# The Debye temperature across crystals of space group Cmc2_1 that contain nitrogen: locating a target value

Which of 11 crystals of space group Cmc2_1 that contain nitrogen has a Debye temperature of 455.6 K (tolerance 30.0 K)? Candidates are evaluated sequentially with PBEsol in VASP 6.6.1.

Known values of mean atomic mass for all candidates are as follows.

| candidate | mean atomic mass (u) |
|---|---|
| Ti2N2O | 27.95 |
| Al3As2N | 40.80 |
| B3P2N | 18.06 |
| Al3P2N | 26.15 |
| Sc2AlN3 | 26.49 |
| AlB2N3 | 15.10 |
| Ga3As2N | 62.17 |
| Si2N2O | 20.04 |
| Al3PN2 | 23.32 |
| Ge2N2O | 37.85 |
| Hf2N2O | 80.20 |

Among crystals of space group Cmc2_1 that contain nitrogen, previous calculations indicate that those with a higher mean atomic mass mostly have a lower Debye temperature, which is used to select the next candidate.

Initial candidate: Hf2N2O, with 224.8 K.

The value falls short of the target. Ga3As2N, whose mean atomic mass is lower at 62.17 u, is calculated next. It gives 391.0 K.

The last value lies below the target. Moving to a lower mean atomic mass, Al3As2N (40.80 u) is calculated, and 462.1 K is obtained.

This crystal is therefore identified as the one sought, and no further candidates are examined.